For Sb4Se3S3 (Pm), the strain along [010] under uniaxial stress is varied until the volume per atom reaches 24.96 Å³ within 0.01 Å³, with each run calculated by PBE+D3(BJ) in VASP. The choice is limited to -0.5, 0, +0.5 and +1 %, because runs were possible only at these settings.

At 0 %, the first calculation gives 24.92 Å³. Up to this point the value was too low. It is known that stretching a crystal usually gives it more volume, so the search moved to +0.5 % and obtained 24.96 Å³. This is within the tolerance, so the search ended after two runs.